We are looking for a crystal among 11 nitrogen-doped crystals that contain carbon whose substitution energy is -1.340 eV, give or take 0.060 eV. Each candidate is calculated separately with PET-OMAD-S in UPET 0.3.1.

For each candidate, the change in volume per atom is known from previous calculations:

| candidate | crystal structure | defect | change in volume (%) |
|---|---|---|---|
| Re2C | P6_3/mmc | N-doped, cell of 24 atoms | -0.130 |
| SiGe5C6 | P31m | N-doped, cell of 36 atoms | -0.374 |
| ZrVC2 | P4/mmm | N-doped, cell of 32 atoms | 0.119 |
| Si2Ge2SnC | P3m1 | N-doped, cell of 24 atoms | 0.395 |
| ZrHfAl4C5 | R3m | N-doped, cell of 33 atoms | -0.426 |
| Si4SnC5 | R3m | N-doped, cell of 30 atoms | -0.433 |
| MoSi5C6 | Cm | N-doped, cell of 36 atoms | -0.574 |
| Ta2NbC3 | I4/mmm | N-doped, cell of 30 atoms | -0.176 |
| Ti3NbAl2C2 | P3m1 | N-doped, cell of 32 atoms | -0.664 |
| SiC | Imm2 | N-doped, +2.25% biaxial strain in the (110) plane, cell of 32 atoms | -0.342 |
| NbSi3C4 | P3m1 | N-doped, cell of 32 atoms | -0.664 |

For nitrogen-doped crystals that contain carbon, earlier results suggest that the change in volume per atom and the substitution energy rise together: a larger change in volume per atom mostly means a higher substitution energy. The choice of candidate follows this rule. We start with N-doped MoSi5C6, which gives -1.958 eV. Since the result is too low, the next candidate should have a larger change in volume per atom. We take N-doped Ta2NbC3 (-0.176 %) and get -1.250 eV. The value is above the target, so we go to a smaller change in volume per atom. N-doped SiC, with -0.342 %, gives -1.379 eV. That matches the target within the tolerance, and the search ends with this crystal.